# Setting the band gap of SiC (R3m) by biaxial strain in the (0001) plane

The aim here is to find the biaxial strain in the (0001) plane at which SiC (R3m) has a band gap of 1.48 eV, give or take 0.02 eV. Each run uses vdW-DF-cx in SIESTA 5.4.2. The geometries come from an earlier relaxation with PBEsol. For this, the options are 0, +1.5, +3 and +4.5 %, with nothing outside that list.

Run one is at 0 % and comes out at 1.81 eV. Run one used an extreme setting, and its value was too high. That leaves settings on one side only, and +1.5 % comes next, giving 1.72 eV. By a linear estimate from the last two points, the target sits at about +5.5 %. The run at +4.5 %, the closest available, gives 1.49 eV. That falls within tolerance, which finishes the search in three runs.